The task is to identify which of 12 crystals of space group Pa-3 has a longitudinal speed of sound of 3.83 km/s, within 0.10 km/s. The longitudinal speed of sound is calculated for one candidate at a time with PET-OMat-S in UPET.

The candidates and their mean nearest-neighbour distance, as obtained in earlier calculations, are listed in the table below.

```
candidate  mean nearest-neighbour distance (Å)
RuTe2                                    2.669
MoTe2                                    2.772
RuS2                                     2.259
InAs                                     2.652
GeO2                                     1.948
RuSe2                                    2.493
PtTe2                                    2.752
SnS2                                     2.617
SnO2                                     2.113
GaAs                                     2.454
PdP2                                     2.266
AlSb                                     2.667
```

For crystals of space group Pa-3, earlier results indicate that the longitudinal speed of sound is mostly lower where the mean nearest-neighbour distance is larger. This trend is used to select the next candidate.

The search begins with RuS2. Its longitudinal speed of sound is calculated as 7.19 km/s.

With the result too high, a candidate with a larger mean nearest-neighbour distance is selected, namely MoTe2 at 2.772 Å. It yields 3.80 km/s.

This satisfies the target: MoTe2 gives 3.80 km/s. The search ends here.